# The bulk modulus of crystals of space group P3m1: locating a target value

Among 11 crystals of space group P3m1, one is to be found whose bulk modulus equals 17 GPa within a tolerance of 1 GPa. The candidates are calculated one after another, with rVV10 in the unnamed code.

The following values of the mean nearest-neighbour distance are available from earlier calculations.

| candidate | mean nearest-neighbour distance (Å) |
|---|---|
| GeSnSe2S2 | 2.62 |
| Re4Te5S3 | 2.59 |
| V2TeSe2S | 2.51 |
| W2MoO6 | 2.06 |
| CaAlSiH | 2.09 |
| GeSnSeS3 | 2.58 |
| PbI2 | 3.28 |
| ZrTiSe2S2 | 2.56 |
| Si4Se7S | 2.46 |
| ScGeSnSbTe5 | 3.01 |
| HfZnGe2O5 | 2.05 |

Earlier results for crystals of space group P3m1 show that those with a larger mean nearest-neighbour distance mostly have a lower bulk modulus. This is used to guide the choice of the next candidate.

A first calculation is made for Re4Te5S3, giving 39 GPa. Since the result exceeds the target, the next candidate should have a larger mean nearest-neighbour distance. ScGeSnSbTe5 is chosen (3.01 Å), and 40 GPa is obtained. Against expectation, ScGeSnSbTe5 has taken the search further from the target. Thus the mean nearest-neighbour distance alone does not decide the outcome, and further candidates must be tried. A value above the target calls for a crystal with a larger mean nearest-neighbour distance. The choice falls on PbI2 (3.28 Å), which yields 17 GPa. This crystal is therefore the one sought, and the search is ended.